The effective electron mass is to be calculated with LDA in CP2K 2026.2, one crystal at a time, until one of 9 crystals of space group R3 is found with a value of 0.48 mₑ, within 0.06 mₑ. Lattice and atomic positions were taken from an earlier relaxation carried out with PBE.

The table below summarises the minimum direct gap for each candidate, taken from earlier calculations.

```
candidate,minimum direct gap (eV)
ZnCdSn2O6,1.0
AlFe2BiO6,0.7
ScAl3O6,5.0
ZnCd5Se6,0.3
AlGa3O6,3.0
ScIn3O6,1.9
Sc2AlInO6,3.3
ScAlGa2O6,3.8
Si3Ge3N8,3.0
```

A guide for the search comes from earlier results for crystals of space group R3. Within this group, a larger minimum direct gap mostly goes with a larger effective electron mass.

Starting with AlGa3O6, the calculated effective electron mass is 0.26 mₑ. Since the value is too low, the next crystal should have a larger minimum direct gap. The choice is Sc2AlInO6, at 3.3 eV, and it yields 0.46 mₑ. This value satisfies the tolerance, and the search among the crystals stops with this one.